### Which of the crystals that contain oxygen has the wanted density

Which of 12 crystals that contain oxygen comes to a density of 7.15 g/cm³, give or take 0.20 g/cm³? To find out, optB86b-vdW calculations in VASP 6.6.1 are run for one candidate at a time. The following table lists the candidates with the mean atomic mass of each, taken as known.

```
candidate,mean atomic mass (u)
MgScGaO4 (R3m),29
TiCdSeO2 (P4/mmm),54
ZnPtSeO (R3m),89
ZnO (rock salt),41
TcO2 (fluorite),43
CoPtSeO (R3m),87
SiO2 (P6_222),20
Ba3MgNb2O9 (P-3m1),51
SrHfO3 (cubic perovskite),63
ZrHfO4 (R-3m),56
ScBiO3 (R3c),60
Ga3In3WO12 (R3),49
```

Earlier results for crystals that contain oxygen point to a tendency for the density to be higher when the mean atomic mass is higher, and the search makes use of this.

First to be calculated is SrHfO3, which comes out at 7.49 g/cm³. As the result is too high, the search moves to a lower mean atomic mass and takes ScBiO3 (60 u), which comes out at 7.35 g/cm³. This result lies within the tolerance, and the crystal is the one sought.